I looked for a crystal with a net spin moment per atom of 0.164 μB, within 0.020 μB, among 9 crystals of space group Imm2, working through them one at a time with PBE in the unnamed plane-wave code. From earlier calculations, the volume per atom of each candidate is already known, as the table below shows.

| candidate | volume per atom (Å³) |
|---|---|
| BaMnPbAs | 28.7 |
| MnZn2Te3 | 30.0 |
| MnCoRu2 | 12.8 |
| BaMnPbBi | 33.1 |
| EuGd2O3 | 19.9 |
| Fe3Ni3P4Cl4 | 16.0 |
| Zn3Cu2O5 | 12.1 |
| BaMnPbSb | 31.8 |
| BaCaRu2O6 | 12.5 |

For crystals of space group Imm2, earlier results show the volume per atom and net spin moment per atom mostly move in opposite directions: where the volume per atom is larger, the net spin moment per atom is mostly smaller. That guided the choice. The first candidate was BaCaRu2O6, with a net spin moment per atom of 0.392 μB. Being too high, the result pointed to a crystal with a larger volume per atom. That was EuGd2O3, at 19.9 Å³, with a result of 0.000 μB. A linear estimate from the last two results gives a volume per atom of roughly 16.8 Å³, so I took Fe3Ni3P4Cl4, the nearest of those left at 16.0 Å³, and got 0.166 μB. That makes this crystal the one being looked for, and the search stops here.